### Identification of a crystal with a prescribed defect formation energy among oxygen vacancies

Which of 15 oxygen vacancies has a defect formation energy of 3.19 eV, to within 0.20 eV, is determined by calculating one candidate after another with PBE in VASP 6.6.1. The candidates are listed below together with their maximum shift of a host atom, taken from earlier calculations.

| candidate | crystal structure | defect | max. shift of a host atom (Å) |
|---|---|---|---|
| Zr3HfO8 | Amm2 | O vacancy (site 3 of 6), cell of 23 atoms | 0.1 |
| Mg3Zn2CdO6 | P3m1 | O vacancy (site 6 of 6), cell of 35 atoms | 0.2 |
| LiAg3O2 | Ibam | O vacancy, cell of 23 atoms | 0.3 |
| SrBe3O4 | P-62c | O vacancy (3-fold site), cell of 47 atoms | 0.1 |
| YScTa2O8 | P2 | O vacancy (next to 1 Ta), cell of 23 atoms | 0.1 |
| Li2CdGeO4 | C222_1 | O vacancy (next to 1 Ge), cell of 31 atoms | 0.5 |
| Mg2ZnCdO4 | Cm | O vacancy (site 8 of 8), cell of 31 atoms | 0.3 |
| ZrHfTi2O8 | Pm | O vacancy (site 1 of 8), cell of 23 atoms | 0.2 |
| MgO | wurtzite | O vacancy, +2.25% biaxial strain in the (0001) plane, cell of 35 atoms | 0.1 |
| TaNbO5 | Pm | O vacancy (site 5 of 5), cell of 27 atoms | 0.4 |
| ScTaSi2O8 | I-4m2 | O vacancy (site 2 of 2), cell of 35 atoms | 0.2 |
| CuSnO2 | Pm | O vacancy (site 1 of 6), cell of 23 atoms | 0.2 |
| Si2GeO6 | C2 | O vacancy (site 2 of 3), cell of 35 atoms | 0.6 |
| Hf2GeSnO8 | Cmm2 | O vacancy (site 3 of 4), cell of 23 atoms | 0.4 |
| GeSnO4 | I4_1md | O vacancy (next to 2 Ge and 1 Sn), cell of 35 atoms | 0.3 |

In earlier results for oxygen vacancies, the maximum shift of a host atom and the defect formation energy mostly change in opposite directions. This relation, limited to oxygen vacancies, served as a guide in the search.

The search is started with the O vacancy in SrBe3O4, which gives 6.93 eV. A crystal with a larger maximum shift of a host atom is required because the result lies above the target. The O vacancy in Li2CdGeO4, with a maximum shift of a host atom of 0.5 Å, is calculated next and gives 3.27 eV. As this value lies within the tolerance of the target, the search among the crystals was concluded with this candidate.